Tuning the mean nearest-neighbour distance of ZrRu (CsCl type) through the biaxial strain in the (001) plane

At what biaxial strain in the (001) plane does the mean nearest-neighbour distance of ZrRu (CsCl type) reach 2.797 Å, within 0.004 Å? Calculations with PBEsol in VASP 6.6.1 answer the question. Runs were possible at a fixed set of values, namely -3, -1.5, 0, +1.5 and +3 %.

We start at -3 %. The result is 2.767 Å.

The result is too low. Basic physics says that stretching a crystal usually moves its atoms apart. This makes -1.5 % the sensible next setting. It returns 2.783 Å.

A straight line through the last two runs reaches the target at about -0.2 %. The nearest available setting is 0 %, which gives 2.799 Å.

The value falls within the tolerance. With three runs, the search is complete.